A target density of states near the Fermi level for HfTa2C3 (Immm): search over the thickness of a film with (001) faces

The density of states near the Fermi level of HfTa2C3 (Immm) is to be brought to 0.296 states/eV per atom, within 0.004 states/eV per atom. The required thickness of a film with (001) faces is found by runs with PBEsol, done in GPAW 26.7.0. Before these calculations, the structures had been relaxed with PBE. The runs are limited to 4.8, 9.6, 14.4 and 19.2 Å.

A first run at 19.2 Å gives 0.284 states/eV per atom.

Too low a value was returned by the first run. That run had been made at an extreme setting. For this reason the remaining candidates all lie on one side, and 9.6 Å is taken next. The result is 0.359 states/eV per atom.

The target lies between the results at 9.6 Å and 19.2 Å. So 14.4 Å is tried next, between them. It gives 0.293 states/eV per atom.

The result is close enough to 0.296 states/eV per atom, and the search is complete.